**Identifying, among crystals of two elements, a crystal of given degree of spin polarisation near the Fermi level**

Which of 12 crystals of two elements has a degree of spin polarisation near the Fermi level of 53.34 %, within 3.00 %, is determined by calculating the degree of spin polarisation near the Fermi level of one candidate at a time with RPBE in VASP 6.6.1. The table below lists the mean nearest-neighbour distance of each candidate, taken from earlier calculations.

| candidate | mean nearest-neighbour distance (Å) |
|---|---|
| CoRh (P4/mmm) | 2.57 |
| FeSi (P6_3/mmc) | 2.29 |
| VO2 (P4_2/mnm) | 1.94 |
| AlCo (P4/nmm) | 2.45 |
| CoSi (CsCl type) | 2.43 |
| MnFe3 (P4/mmm) | 2.46 |
| ScNi5 (P6/mmm) | 2.47 |
| AlCo (R-3m) | 2.51 |
| VO2 (rutile) | 1.94 |
| MnZn (CsCl type) | 2.64 |
| CrN (rock salt) | 2.10 |
| CoSi (Pnma) | 2.30 |

The selection relies on a trend seen in earlier results for crystals of two elements: a larger mean nearest-neighbour distance mostly accompanies a lower degree of spin polarisation near the Fermi level.

The first candidate is AlCo (P4/nmm), with a calculated degree of spin polarisation near the Fermi level of 36.10 %. The result is too low. The next candidate therefore has a smaller mean nearest-neighbour distance: CoSi (Pnma), at 2.30 Å, which gives 16.35 %. For CoSi (Pnma), the result departs from the target instead of approaching it. This indicates that the mean nearest-neighbour distance does not account for everything. The search continues nonetheless. As the result lies below the target, VO2 (P4_2/mnm) is chosen next for its smaller mean nearest-neighbour distance of 1.94 Å. It yields 99.47 %. Joining the two latest results by a straight line gives a mean nearest-neighbour distance of roughly 2.14 Å for the target. Among those left, CrN, with 2.10 Å, lies nearest. Its result is 75.74 %. A straight line through the last two results places the target at a mean nearest-neighbour distance of about 2.25 Å. Of the remaining candidates, FeSi comes closest, at 2.29 Å, and gives 53.76 %. With this result the target of 53.34 % is met within the tolerance, and the search among the crystals ends here.